## Looking for a crystal with a chosen maximum atomic spin moment among crystals that contain hafnium

My aim was to find a crystal among 13 crystals that contain hafnium with a maximum atomic spin moment of 1.248 μB, allowing a deviation of 0.090 μB. Each candidate was calculated separately with PBEsol in CP2K.

I started from earlier calculations of the volume per atom, which I collected for all candidates in this table:

```
candidate      structure  volume per atom (Å³)
Hf2CdCuO6             R3                  12.0
HfVSe4                Pc                  21.9
HfCdCuSnO6            R3                  12.2
HfVO4               R-3m                   9.6
HfVSe4              Cmmm                  23.2
HfTiSi      half-Heusler                  20.3
HfTiCr2N2             Pm                  11.4
Ba2HfVO6          P4/mmm                  13.3
HfVF6              Fm-3m                  16.3
HfVS4                 Pc                  18.2
HfMn             WC type                  17.4
HfVSn2O8            Immm                  11.9
HfTi2TaO8           C2/m                  11.2
```

Among crystals that contain hafnium, a larger volume per atom mostly goes with a larger maximum atomic spin moment, according to earlier results. This helped me decide which candidate to try.

My first calculation was for HfTiSi, with a result of 1.767 μB.

The value was too high. I therefore picked HfMn, with a smaller volume per atom of 17.4 Å³, and got 3.342 μB.

The result for HfMn moved away from the target, against the rule of thumb, so the volume per atom is clearly not all that matters. I continued the search anyway. Since the result was above the target, I moved to a smaller volume per atom and tried HfVO4 (9.6 Å³), which gave 1.241 μB.

This crystal matches the target of 1.248 μB within the tolerance, which ended my search.